For Sc2Si2O7 (C2/m), the biaxial strain in the (001) plane is varied until the density equals 3.418 g/cm³ within 0.007 g/cm³. All runs use PET-OMat-S+D3(BJ) in UPET 0.3.1. Calculations are possible at -2, -1, 0, +1 and +2 % and at no other setting.

A first run at +2 % gives 3.288 g/cm³. So far the result is too low. It is known that stretching a crystal usually lowers its density. The next setting was therefore 0 %, which gave 3.352 g/cm³. A straight line through the two latest results meets the target at about −2.1 %. The setting −2 % is taken as nearest and gives 3.421 g/cm³. With 3.421 g/cm³ at −2 %, the target of 3.418 g/cm³ is reached. Total: three runs.